The task is to find the strain along [001] under uniaxial stress at which Ba2ZrTiO6 (P4/mmm) has a volume per atom of 14.385 Å³, within 0.007 Å³. The runs use MACE-MPA-0 in MACE 0.3.16. Results can be obtained for -1, -0.5, 0, +0.5 and +1 %, and for no other settings.

Run one is made at 0 % and gives 14.307 Å³.

Next step: +1 %, chosen because the value is too low and stretching a crystal usually gives it more volume. This run gives 14.380 Å³.

Since this lies within the tolerance of the target value, no further runs are needed.